The aim here is to find the biaxial strain in the (0001) plane that gives TiMnO3 (R-3) a minimum direct gap of 1.05 eV, within 0.01 eV. All runs use PBEsol, in GPAW 26.7.0. The available runs are limited to -4.5, -3, -1.5 and 0 %.

The first setting is -4.5 %. It gives 0.94 eV. The opening run used the extreme setting at one end. Its result was too low. So the search moves inward to -3 %. This gives 1.05 eV. With this, the target is reached. Two runs were needed in total.